We search 12 crystals of space group P2 that contain silicon for a transverse speed of sound of 4.30 km/s. The tolerance is 0.03 km/s. Candidates are calculated one at a time with PET-OMAD-S in UPET 0.3.1.

For each candidate, earlier calculations provide the mean nearest-neighbour distance. These values are collected below.

| candidate | mean nearest-neighbour distance (Å) |
|---|---|
| ZrTaWSi6 | 2.5608 |
| ZrTaMoSi6 | 2.5594 |
| Zr3WSi5Ge3 | 2.6400 |
| TiVWSi6 | 2.4957 |
| ZrTiWSi6 | 2.5513 |
| ZrTaVSi6 | 2.5339 |
| Ti3WSi5Ge3 | 2.5452 |
| TiNbWSi6 | 2.5291 |
| Hf3WSi5Ge3 | 2.6228 |
| ZrTaNbSi6 | 2.5846 |
| HfTiWSi6 | 2.5465 |
| ZrTiTaSi6 | 2.5695 |

Earlier results for crystals of space group P2 that contain silicon show a trend. Those with a larger mean nearest-neighbour distance mostly have a lower transverse speed of sound. We use this to guide the choice. We start with ZrTaWSi6. The result is 3.85 km/s. Too low. The next choice is TiVWSi6, whose mean nearest-neighbour distance is smaller, at 2.4957 Å. Its result is 4.51 km/s. The linear estimate from the last two results is a mean nearest-neighbour distance of about 2.5164 Å. Among the remaining candidates, TiNbWSi6 is nearest, with 2.5291 Å. The result is 4.32 km/s. The target was 4.30 km/s. This crystal meets it, so the search stops here.